I sought, among 11 crystals that contain carbon, a crystal with a volume per atom of 6.1 Å³ within 0.7 Å³. The volume per atom was computed with PBE in VASP, one candidate at a time.

For each candidate the mean atomic mass is already known. It is listed in the following table.

```
candidate    structure  mean atomic mass (u)
Sn3C2            Pm-3m                 76.03
CO           CsCl type                 14.00
Bi2CS3            Amm2                 87.69
SnC3               R3m                 38.69
SiPb2C13            P1                 37.41
Mg2AlCoC6N6      Fm-3m                 18.16
Zr3C2            P-62m                 59.54
SiC2              P3m1                 17.37
Ti2C          I4_1/amd                 35.91
SiGe5C6           P3m1                 38.61
LiBC3             I4mm                 10.76
```

Earlier results for crystals that contain carbon show that those with a higher mean atomic mass mostly have a larger volume per atom. I use this to guide the choice of the next candidate.

The first candidate is Zr3C2, with a volume per atom of 25.1 Å³. The result is above the target. Moving to a lower mean atomic mass, I took LiBC3, at 10.76 u, which gives 6.5 Å³. I stop here, since this crystal meets the target of 6.1 Å³.